Search among crystals that contain arsenic for a chosen elastic constant C13

Among 8 crystals that contain arsenic, one is sought whose elastic constant C13 lies within 1 GPa of 43 GPa. Candidates are calculated one after the other, using r2SCAN+D3(BJ) in GPAW 26.7.0. Earlier calculations give the volume per atom of each candidate. They are listed below.

```
candidate  structure  volume per atom (Å³)
Al3BAs2P2       P3m1                19.280
Al3As2P         P3m1                21.846
AlGa2As3       I-4m2                22.611
AlGaInAs3       P3m1                24.347
AlAs        wurtzite                22.648
AsI3             R-3                38.282
GaAs        wurtzite                22.573
AlBAs2           R3m                18.093
```

Within crystals that contain arsenic, the elastic constant C13 is mostly lower where the volume per atom is larger. Earlier results show this trend. It guides which candidate comes next.

First candidate: AsI3, with an elastic constant C13 of 0 GPa. Too low. Al3As2P is chosen next for its smaller volume per atom of 21.846 Å³. The result is 42 GPa. The search ends with this crystal, after two runs. Its result is within the tolerance.